For TiGeO4 (Pmmm), the strain along [100] under uniaxial stress is sought at which the minimum direct gap equals 1.25 eV, with a tolerance of 0.01 eV. The values are obtained from calculations with PW91 in Quantum ESPRESSO. The crystal structures used in these calculations had previously been relaxed with PBE. Only the settings -2, -1, 0, +1 and +2 % are accessible to calculation.

The first run, at 0 %, gives 1.32 eV.

As the value is too high and the direction of change is not yet known, a second run at +1 % is performed, with a result of 1.25 eV.

The value falls within the accepted tolerance, which brings the search to an end after two runs.